Which of the 9 crystals that contain arsenic has a mean nearest-neighbour distance of 1.72 Å, within 0.03 Å, is found by calculating candidates in turn with PBEsol in the unnamed code. The following table lists the mean atomic mass of the candidates, which is known beforehand.

```
candidate            mean atomic mass (u)
Ga2AsN (P3m1)                       57.09
Ba2Ag2AsP (P-6m2)                   99.38
AlGa3In2As6 (P31m)                  76.28
VCoAsO6 (Cc)                        31.20
In4SbAsP2 (I-42m)                   89.74
AlGa2Sb2As (Imm2)                   80.81
AlNi5As (P4/mmm)                    56.48
CaAgAs (P6_3/mmc)                   74.29
AlGa5In2As8 (I-4m2)                 75.29
```

Within crystals that contain arsenic, earlier results show that candidates with a higher mean atomic mass mostly have a larger mean nearest-neighbour distance. The next candidate is chosen accordingly.

The first candidate is AlGa3In2As6. Its mean nearest-neighbour distance comes out at 2.47 Å.

To lower the result, VCoAsO6 is taken next, with a lower mean atomic mass of 31.20 u. It gives 1.72 Å.

This is the crystal that was looked for. The search took two runs.